Which thickness of a film with (10-10) faces gives Al2Ru (CdI2 type) a surface energy of 1.701 J/m², within 0.005 J/m²? Runs with PBEsol in VASP settle it. The available settings are 4.9, 9.9, 14.8 and 19.8 Å, and no others can be run.

First run: 19.8 Å, result 1.795 J/m². Starting at the extreme setting left a value that is too high. Every remaining setting lies on one side. The next run uses 14.8 Å and gives 1.790 J/m². The step helped but not enough. Going further, to 4.9 Å, gives 1.704 J/m². This is within the tolerance of the target, so the search ends.